### Selecting among sulfur-doped crystals by their change in volume per atom

The question addressed here is which of 15 sulfur-doped crystals reaches a change in volume per atom of 3.71 %, allowing a deviation of 0.20 %. Candidates were calculated singly with r2SCAN in the unnamed code.

Values of the distance to the site's neighbours from earlier calculations are available for all candidates and are shown in the table.

| candidate | crystal structure | defect | mean distance to neighbours (Å) |
|---|---|---|---|
| MgSiO3 | Pnma | S-doped, cell of 40 atoms | 2.1907 |
| Nb2CN | Imm2 | S-doped, cell of 32 atoms | 2.3864 |
| Ta4NbC4 | I4/m | S-doped, cell of 36 atoms | 2.4207 |
| LiLa2FeO6 | R-3 | S-doped, cell of 40 atoms | 2.1884 |
| PbO2 | Pbcn | S-doped, cell of 24 atoms | 2.5073 |
| CdAs2 | I4_122 | S-doped, cell of 24 atoms | 2.5981 |
| Pt3Te4 | R-3m | S-doped, cell of 28 atoms | 2.4960 |
| MgGeO3 | R-3 | S-doped, cell of 40 atoms | 2.2523 |
| Sr5TeSe4 | I4/m | S-doped, cell of 40 atoms | 3.1097 |
| Ga2HgSe4 | I-4 | S-doped, cell of 35 atoms | 2.3996 |
| CaTiGeO5 | C2/c | S-doped, cell of 32 atoms | 2.1021 |
| MgWO4 | P2/c | S-doped, cell of 24 atoms | 2.1670 |
| ZrTa5C6 | P-3m1 | S-doped, cell of 48 atoms | 2.4627 |
| Pb4TeSe3 | Cmmm | S-doped, cell of 32 atoms | 3.0405 |
| Ga4SnSb2Se | I-42m | S-doped, cell of 32 atoms | 2.5247 |

In earlier results for sulfur-doped crystals, crystals with a larger distance to the site's neighbours have mostly shown a smaller change in volume per atom. This observation is used to choose among the candidates.

Starting with S-doped MgWO4, the result is 8.75 %. The next candidate is S-doped CdAs2, selected for its larger distance to the site's neighbours of 2.5981 Å, since the previous value was too high. Its result is 0.60 %. Linear estimate from the last two results: a distance to the site's neighbours of about 2.4336 Å. The closest remaining candidate is S-doped Ta4NbC4, at 2.4207 Å. It gives 2.23 %. The last two results define a straight line. It reaches the target at a distance to the site's neighbours of about 2.2596 Å. Among those left, S-doped MgGeO3 is closest, at 2.2523 Å, and gives 3.90 %. This is the crystal that was looked for, and the search concludes after four runs.